Goal: among 10 crystals that contain lanthanum, find one whose Fermi velocity is 1.91 ×10⁵ m/s, allowing 0.20 ×10⁵ m/s either way. We run PBE in VASP 6.6.1 for one candidate at a time. Earlier calculations give the volume per atom for each candidate:

| candidate | structure | volume per atom (Å³) |
|---|---|---|
| LaAu2Sn | Heusler | 23.958 |
| LaMgHg2 | Heusler | 25.793 |
| CaLa2Hf | P-3m1 | 33.460 |
| CaLa2Ti | P-3m1 | 32.508 |
| Li2LaSn | Heusler | 21.713 |
| LaNiC2 | Amm2 | 14.008 |
| CaLa2Zr | P-3m1 | 33.936 |
| La2ZnAg | P4/mmm | 27.343 |
| LaMg3 | Fm-3m | 26.393 |
| CaLa2Sc | P-3m1 | 35.031 |

The choice is guided by a trend seen in earlier results for crystals that contain lanthanum: the ones with a larger volume per atom mostly have a lower Fermi velocity.

Our first calculation is for Li2LaSn. The result is 6.21 ×10⁵ m/s. To bring the value down, we choose a crystal with a larger volume per atom, namely CaLa2Zr (33.936 Å³). The result is 2.58 ×10⁵ m/s. That is too high. The next candidate, CaLa2Sc, has a larger volume per atom (35.031 Å³) and gives 1.88 ×10⁵ m/s. This is close enough to the target of 1.91 ×10⁵ m/s, so the search ends with this crystal after three runs.